## Search over pressure for a target lattice parameter c of ZnCO3 (R-3c)

Goal: the pressure at which the lattice parameter c of ZnCO3 (R-3c) reaches 15.073 Å, within 0.060 Å. Calculations use MACE-MPA-0 in MACE. Calculations can be done for 0, 5, 10, 15 and 20 GPa and for no other settings.

Starting point: 15 GPa. Result: 14.544 Å.

The value so far is too low. It is known that pressure usually shortens the lattice parameters. So the next setting is 5 GPa. It gives 15.080 Å.

The target was 15.073 Å. This result is within the tolerance. No further runs are needed.